## Biaxial strain in the (0001) plane as a handle on the strain normal to the plane of NbSeS (R3m)

The task is to find the biaxial strain in the (0001) plane that brings the strain normal to the plane of NbSeS (R3m) to 0.197 %, within 0.040 %, using PBE+D3(BJ) in VASP. Our options for the calculation are -1.6, -0.8, +0.8 and +1.6 %. Any answer has to be one of these.

At +1.6 %, the first calculation comes out at -0.510 %. So far the result is too low. We know that a crystal that is stretched in a plane usually gets thinner across it. That points us to -0.8 %, which comes out at 0.185 %. That is within the tolerance, so we stop.